# Which of the crystals that contain hafnium has the required maximum zone-centre phonon frequency without LO shift?

Among 15 crystals that contain hafnium, which one has a maximum zone-centre phonon frequency without LO shift equal to 693.28 cm⁻¹, to within 10.00 cm⁻¹? We answer this by calculating the maximum zone-centre phonon frequency without LO shift of candidates in turn, using PET-MAD-S 1.6 in UPET 0.3.1.

Earlier calculations have provided the bulk modulus for every candidate. These are collected in the following table.

```
candidate    structure  bulk modulus (GPa)
Hf2Mo2C3N          R3m              263.28
Zr2Hf3N5          R-3m              219.04
Hf7Nb2           P-6m2              104.41
Hf3TaNb2C6       P-3m1              249.01
HfNbN2           P-6m2              237.98
ZrHf2C2N          I4mm              213.14
Zr4HfCN4           R3m              207.98
HfSiC2             R3m              157.87
HfNb3Si2Ge2         Pm              160.01
ZrHfGe2O8          I-4              228.41
Hf2TaCN2            Pm              236.55
Zr3HfCN3           R3m              205.21
ZrHfB2          P4/mmm              157.88
Zr6HfCN6            Cm              207.92
HfNb2VN4         P-6m2              260.05
```

For crystals that contain hafnium, earlier results indicate that the maximum zone-centre phonon frequency without LO shift is mostly higher where the bulk modulus is higher. We let this steer the search.

For the first candidate, Zr3HfCN3, we obtain a maximum zone-centre phonon frequency without LO shift of 554.68 cm⁻¹. That is too low, so we turn to a crystal with a higher bulk modulus: Hf3TaNb2C6, whose bulk modulus is 249.01 GPa. It gives 691.85 cm⁻¹. This is the crystal that meets the target of 693.28 cm⁻¹, and we stop after two runs.